Using PBEsol in VASP 6.6.1, I searched for the pressure at which Na2TaNbO6 (Pmm2) has a lattice parameter b of 7.73 Å, within 0.01 Å. My runs can be set up at 0, 3, 6, 9 and 12 GPa and nowhere else.

I started at 3 GPa, which gives 7.83 Å. The current value is too high. From physics, pressure usually shortens the lattice parameters. The next setting is therefore 6 GPa, and there the value is 7.80 Å. A straight line through the two latest runs points to about 13.0 GPa. The nearest available setting is 12 GPa, where I obtained 7.73 Å. That result lies close enough to the target of 7.73 Å, and the search stops after three runs.